Finding the share of As replaced by Al that gives TaNb2MoAs8 (Cm) a chosen lattice parameter c

This record follows a search for the share of As replaced by Al that brings the lattice parameter c of TaNb2MoAs8 (Cm) to 9.3454 Å, within 0.0070 Å. All runs used PET-OMAD-S in UPET. Calculations are available only at the following settings: 0, 4.17, 6.25 and 12.5 %.

The search begins with a run at 4.17 %. The result is 9.3284 Å. Too low. Since one point says nothing about the direction, we make a second run at 12.5 %, which gives 9.4265 Å. From a linear estimate based on the last two runs, the target should lie at about 5.6 %. Running at 6.25 %, the closest available setting, gives 9.3502 Å. The result lies within the tolerance, and no further runs are needed.

For reference, all of these runs are collected in the following table, in the order they were carried out.

| share replaced (%) | c (Å) |
|---|---|
| 4.17 | 9.3284 |
| 12.5 | 9.4265 |
| 6.25 | 9.3502 |